This report follows a search among 9 crystals that contain oxygen. The target is a mean nearest-neighbour distance of 2.1027 Å within 0.0100 Å, and we calculate each candidate with SevenNet-l3i5 in SevenNet.

The following table gives the known mean atomic mass for each candidate.

```
candidate	structure	mean atomic mass (u)
Al3Ga2CuO8	Cm	29.42
Na3AgO3	P4_2/mnm	32.12
GaBiO3	Imma	65.34
YTiO3	R-3c	36.95
NbCuO3	R-3c	40.89
BaCaTi2O6	Pmm2	36.91
Ba3SrSn4O12	Pmm2	58.32
KScAg4O4	I-4m2	57.95
Li7InO4	C2/m	18.95
```

The choice follows a trend from earlier results for crystals that contain oxygen: where the mean atomic mass is higher, the mean nearest-neighbour distance is mostly larger.

First we calculate Li7InO4 and obtain 1.8795 Å. The last value lies below the target, so the next candidate needs a higher mean atomic mass. We choose NbCuO3 (40.89 u), which gives 1.9872 Å. The linear estimate through the last two points is a mean atomic mass of 64.42 u. The nearest candidate still open is GaBiO3, with 65.34 u. The result is 2.0945 Å. This crystal is the one the search looks for, so it ends here.